Which of 9 crystals of the CsCl type has a lattice parameter a of 2.9006 Å, within 0.0300 Å? The lattice parameter a is calculated for one candidate at a time. The calculations use MACE-MPA-0 in MACE 0.3.16.

The table below shows the known mean atomic mass of each candidate.

| candidate | mean atomic mass (u) |
|---|---|
| SrHg | 144.1 |
| MnIr | 123.6 |
| MnRh | 78.9 |
| RhRu | 102.0 |
| ScAg | 76.4 |
| TiW | 115.9 |
| ErCd | 139.8 |
| FeCo | 57.4 |
| CuW | 123.7 |

Among crystals of the CsCl type, a higher mean atomic mass mostly goes with a larger lattice parameter a. Earlier results show this. We use it to pick the next candidate. SrHg is calculated first. The result is 4.0325 Å. The result is above the target. A crystal with a lower mean atomic mass is needed. FeCo has a mean atomic mass of 57.4 u, and it gives 2.8570 Å. Too low. The next candidate needs a higher mean atomic mass. That is ScAg, at 76.4 u. Its result is 3.4451 Å. The search ends here without a match. The results so far and the guiding rule place the wanted mean atomic mass between 57.4 u and 76.4 u. No untried candidate falls in that range. The closest result came from FeCo, with 2.8570 Å.